The question here is what pressure brings the lattice parameter a of MgSnS2 (P4mm) to 4.86 Å, within 0.01 Å. Runs with rev-vdW-DF2 in Quantum ESPRESSO are used to find it. The settings covered by the runs are 0, 1, 2 and 4 GPa. No other settings can be checked with this data.

The first setting tried is 1 GPa, and the result is 4.89 Å.
Because pressure usually shortens the lattice parameters, a value that is too high tells us which side to search next. The next setting is 2 GPa, with a result of 4.86 Å.
This meets the target of 4.86 Å within the tolerance. The search took two runs in total.